Selecting a crystal from crystals that contain antimony by its mean nearest-neighbour distance

The aim is to find which of 13 crystals that contain antimony has a mean nearest-neighbour distance of 3.065 Å, within 0.030 Å. The mean nearest-neighbour distance is calculated for one candidate at a time, with r2SCAN in VASP 6.6.1. The table below gives the known mean atomic mass for every candidate.

| candidate | mean atomic mass (u) |
|---|---|
| Ti3SbO2 (P-3m1) | 50 |
| Al4Sb3N (Cmmm) | 61 |
| ZnIn2SnSb4 (I-42m) | 113 |
| PbSb2O6 (R-3m) | 61 |
| KSb (P2_1/c) | 80 |
| MgGeSb2 (R-3m) | 85 |
| InAlSb2 (R3m) | 96 |
| In2Ni6BiSb (Pmm2) | 91 |
| NaHgSb (P4/nmm) | 115 |
| YMg2SbC (P4/mmm) | 54 |
| In5SbAs3P (Cm) | 95 |
| Ga6InSb7 (R3m) | 99 |
| Ga3InSbAs3 (Cm) | 84 |

For crystals that contain antimony, earlier results link mean atomic mass and mean nearest-neighbour distance. Those with a higher mean atomic mass mostly have a larger mean nearest-neighbour distance. This relation guides the choice.

The first calculation is for YMg2SbC. It yields a mean nearest-neighbour distance of 2.457 Å.

A result that is too low calls for a higher mean atomic mass. The candidate InAlSb2 has 96 u. It yields 2.715 Å.

Since the result is too low, ZnIn2SnSb4 is chosen next for its higher mean atomic mass of 113 u. It yields 2.726 Å.

Being below the target, this calls for a candidate with a higher mean atomic mass. NaHgSb, at 115 u, gives 3.055 Å.

The result meets the target of 3.065 Å within the tolerance. This crystal is the one sought, and the search ends after four runs.